## Target mean nearest-neighbour distance for Ta2Nb3N5 (C2/m) through adjustment of the pressure

The question here is at which pressure the mean nearest-neighbour distance of Ta2Nb3N5 (C2/m) reaches 2.1348 Å, within 0.0010 Å. We answer it with PBEsol calculations in the unnamed plane-wave code. For this question the available settings are 0, 4, 8, 12 and 16 GPa. Intermediate values cannot be run.

We start at 4 GPa and obtain 2.1421 Å. The result so far is too high, and pressure usually brings the atoms closer together. On that basis the search continues with 8 GPa, which returns 2.1353 Å. The result lies within the tolerance, which completes the search after two runs.